The share of Hg replaced by Zn at which CdHg3S4 (P-43m) reaches a target maximum zone-centre vibration frequency

Using PBEsol in SIESTA, we determine the share of Hg replaced by Zn at which CdHg3S4 (P-43m) attains a maximum zone-centre vibration frequency of 300.7 cm⁻¹, to within 2.0 cm⁻¹. We compute this quantity only at 0, 33.3, 66.7 and 100 %.

Starting at 66.7 %, we obtain a value of 308.0 cm⁻¹. This is too high, and a single run does not show which way to go, so we add a second run at 100 %, which gives 321.1 cm⁻¹.

The straight line through the two most recent points crosses the target at roughly 48 %. Running at 33.3 %, as close as the settings allow, gives 299.3 cm⁻¹. The result meets the tolerance, and no further runs are needed.

The following table collects every run in the order we carried it out.

```
share replaced (%),max. vibration at Γ (cm⁻¹)
66.7,308.0
100,321.1
33.3,299.3
```